**A wanted work function for TiGa6W (C2/m) by adjusting the thickness of a film with (010) faces**

The question is which thickness of a film with (010) faces gives TiGa6W (C2/m) a work function of 4.20 eV, with a tolerance of 0.01 eV. PBE calculations in SIESTA settle it. The choice is limited to 3.8, 5.7, 7.6 and 9.5 Å, since calculations are possible at these settings and at no others.

A first run at 7.6 Å yields 4.17 eV. Too low, but the direction is not yet clear from a single run. A second run at 3.8 Å gives 3.85 eV.

That moved away from the target. The next run is on the other side, at 9.5 Å, and gives 4.20 eV. That result is within the tolerance, and the search stops after three runs.